The question is at which share of Se replaced by S the lattice parameter a of CdCu2SnSe4 (I-42m) reaches 5.6197 Å, within 0.0100 Å, and HSE06 calculations in the unnamed plane-wave code are used to find it. The choice is restricted to 0, 25, 50, 75 and 100 %, since those are the only settings at which runs can be made.

A first calculation at 0 % comes out at 5.8782 Å. The first run used the setting at the very end of the range, and its result was too high, so the search continued with the settings on the only side left, beginning with 25 %. It gave 5.8100 Å.

From a straight line through the last two runs, the target should be met at around 95 %. The closest setting is 100 %, and it gives 5.6169 Å. This is close enough to the target of 5.6197 Å, and the search ends after three runs.